The aim is to find the pressure that brings the band gap of MnSe (rock salt) to 0.501 eV, within 0.010 eV. Each run is a PBE calculation in the unnamed plane-wave code. For reference, the available settings are 0, 2, 4 and 6 GPa, and no others.

We begin at 0 GPa, which gives 0.598 eV.

A value above the target at the outermost setting leaves settings on one side only. The next, 2 GPa, yields 0.505 eV.

That is close enough to the target of 0.501 eV, and the search stops here.